Matching a target band gap within a set of crystals that contain lutetium

Which of 10 crystals that contain lutetium has a band gap of 3.77 eV, within 0.08 eV? Candidates were calculated one after another with RPBE in SIESTA 5.4.2. Each structure had been relaxed with PBEsol before the present calculations. Each candidate's mean atomic mass, known in advance, appears in the table below.

| candidate | mean atomic mass (u) |
|---|---|
| LuScO3 (P-3m1) | 54 |
| La2LuScO6 (Pm) | 59 |
| LaLuAl2O6 (R32) | 46 |
| LuY3S3O3 (Pm) | 59 |
| CsLu2AsC (P4mm) | 114 |
| LuYTa2O8 (C2) | 63 |
| Lu2Y2S3O3 (Pm) | 67 |
| Lu4S3O3 (Pm) | 84 |
| Lu3YS3O3 (Pm) | 76 |
| LuAlO3 (P-3m1) | 50 |

Guided by earlier results for crystals that contain lutetium, candidates were chosen on the basis that a higher mean atomic mass mostly goes with a smaller band gap among them. Starting with Lu4S3O3, we obtain a band gap of 2.22 eV. With the value below the target, we turned to La2LuScO6, whose mean atomic mass is lower at 59 u, giving 3.76 eV. With this result within the tolerance, the crystal meets the target of 3.77 eV, and no further candidates were examined.